Calculations with PBE in the unnamed code search 12 crystals that contain carbon for a Young's modulus of 158 GPa, within 10 GPa, one candidate at a time.

The table below collects the volume per atom of every candidate, taken from earlier calculations.

| candidate | structure | volume per atom (Å³) |
|---|---|---|
| MoSiC2 | Ima2 | 11.8 |
| HgPd3C | Pm-3m | 14.8 |
| ScTl3C3 | P6_3/mmc | 17.6 |
| LiMgC12 | P6/mmm | 8.8 |
| SiC | R-3m | 11.1 |
| Sc4CN3 | Pm-3m | 11.8 |
| Ta2SiC | P4/mmm | 14.1 |
| Si14GeC | P-42m | 19.1 |
| HfVWC3 | P3m1 | 10.6 |
| Li4GeCS6 | Cm | 20.4 |
| Si3SnC2 | P3m1 | 16.0 |
| HgSnCO | R3m | 17.2 |

For crystals that contain carbon, earlier results link a larger volume per atom to a lower Young's modulus in most cases, and the search relies on this link.

First in line is Ta2SiC, with a calculated Young's modulus of 294 GPa.

The value lies above the target, and ScTl3C3, with a larger volume per atom of 17.6 Å³, comes next. The calculation yields 93 GPa.

A linear estimate calls for a volume per atom of about 16.5 Å³. The nearest candidate still untried is Si3SnC2, at 16.0 Å³, and its result is 157 GPa.

At 157 GPa, Si3SnC2 lies close enough to 158 GPa, and three runs complete the search.